### Screening crystals of space group P3m1 for minimum direct gap

This section identifies which of 15 crystals of space group P3m1 has a minimum direct gap of 1.570 eV, within 0.100 eV. The minimum direct gap is calculated for one candidate at a time with HSE06@PBE in GPAW. The calculations start from structures that had already been relaxed with PBE.

The table below lists the candidates together with their known mean atomic mass.

```
candidate	mean atomic mass (u)
Mg2Cd2HgSe5	86.9
MgZn3Se4	67.0
Zn2BeHgS4	58.6
AlGa5As5P	65.1
RbLiS2	39.1
CaBe2CS	20.4
Al4As3P	45.5
YAl3N4	28.2
Ga5InAsP5	57.8
Cs3SbAsBr9	93.9
Zn2CdSe3	80.0
Ga3AsP2	57.7
La5AlO9	57.7
AgBiSe2	118.7
YAlGa4N6	39.9
```

Earlier results for crystals of space group P3m1 show that those with a higher mean atomic mass mostly have a smaller minimum direct gap. This trend guides the choice of candidates. Al4As3P is taken first and gives 2.453 eV. A result above the target calls for a crystal with a higher mean atomic mass. The next candidate, MgZn3Se4 (67.0 u), gives 2.289 eV. As the result exceeds the target, the next candidate has a higher mean atomic mass. This is Mg2Cd2HgSe5, at 86.9 u, which gives 0.994 eV. Joining the two latest results by a straight line gives a mean atomic mass of roughly 78.0 u for the target. Among those left, Zn2CdSe3 (80.0 u) is nearest, and its result is 1.547 eV. The result matches the target of 1.570 eV within the tolerance, so this is the crystal that was looked for.